Which biaxial strain in the (0001) plane gives Ru3Mo (P6_3/mmc) a density of 11.88 g/cm³, within 0.04 g/cm³? This is found by calculation, with PBE in the unnamed code. Runs are possible only at -1.5, 0, +1.5 and +3 %.

First run at 0 %: the result is 11.65 g/cm³. The value so far is too low. Since stretching a crystal usually lowers its density, the next setting is -1.5 %, on the side this points to. It gives 11.90 g/cm³. That is within the tolerance, so the search ends here.